This section finds, by PBE calculations in VASP, the strain along [001] under uniaxial stress at which the minimum direct gap of YAlGaN3 (Cm) comes within 0.020 eV of 2.484 eV. Calculations are available only at -1.5, -0.75, 0, +0.75 and +1.5 %.

Run 1: 0 %, result 2.571 eV. Above target, direction unknown. A second run at +0.75 % gives 2.668 eV. By a linear estimate from the two latest runs, the target lies at about -0.67 %. The run is made at -0.75 %, the nearest possible setting, and gives 2.477 eV. This meets the target within the tolerance. No further runs were made.